Here the search runs over crystals, not settings: 11 crystals of 5 elements, each calculated in turn with TPSS in VASP, until one has a formation energy of −1.2555 eV/atom within 0.0800 eV/atom. For guidance we use the mean atomic mass, which is known for all candidates:

| candidate | mean atomic mass (u) |
|---|---|
| BaSrHfTiO6 (Pmm2) | 55 |
| KCaNbWO6 (F-43m) | 45 |
| CsRbAgSbCl6 (F-43m) | 66 |
| KNbCdWO6 (F-43m) | 52 |
| CsRbAgBiCl6 (F-43m) | 75 |
| Y4HfTi2SnO14 (C2/m) | 44 |
| YScTaNbO8 (P2) | 45 |
| Y4Hf2TiSnO14 (C2/m) | 50 |
| AlGaIn4As3P3 (Cm) | 73 |
| CsRbAgAsCl6 (F-43m) | 61 |
| BaSrTiSnO6 (Pmm2) | 49 |

Earlier results show a rule for crystals of 5 elements: if the mean atomic mass is higher, the formation energy is mostly higher too. The choice follows this rule. We start with YScTaNbO8. Its formation energy comes out as −3.1446 eV/atom. The result is below the target, so we move to a higher mean atomic mass. The crystal CsRbAgSbCl6, at 66 u, gives −1.2919 eV/atom. So this is the crystal we wanted, found after two runs.